Calculations with r2SCAN+D3(BJ) in VASP search 11 crystals that contain zirconium for a maximum zone-centre phonon frequency without LO shift of 251 cm⁻¹, within 6 cm⁻¹. One candidate is calculated at a time.

The table lists the candidates with their mean nearest-neighbour distance. The values come from earlier calculations.

| candidate | structure | mean nearest-neighbour distance (Å) |
|---|---|---|
| ZrSe2 | CdI2 type | 2.69 |
| ZrI4 | P-43m | 2.69 |
| ZrHfSe2S2 | P3m1 | 2.59 |
| ZrSnS4 | P-3m1 | 2.57 |
| ZrPbBr6 | P312 | 2.69 |
| ZrPtSe2S2 | P3m1 | 2.52 |
| ZrTe2 | CdI2 type | 2.90 |
| ZrTiS4 | P-3m1 | 2.49 |
| ZrTiSe2S2 | P3m1 | 2.54 |
| ZrTe2 | R-3m | 2.90 |
| ZrS2 | CdI2 type | 2.56 |

For crystals that contain zirconium, earlier results link a larger mean nearest-neighbour distance with a lower maximum zone-centre phonon frequency without LO shift in most cases. The choice of the next candidate followed this rule. ZrTe2 (CdI2 type) is calculated first. Its maximum zone-centre phonon frequency without LO shift comes out as 218 cm⁻¹. The value is too low. The search moves to a smaller mean nearest-neighbour distance. ZrI4, with 2.69 Å, gives 250 cm⁻¹. With 250 cm⁻¹, ZrI4 meets the target. The search ends here.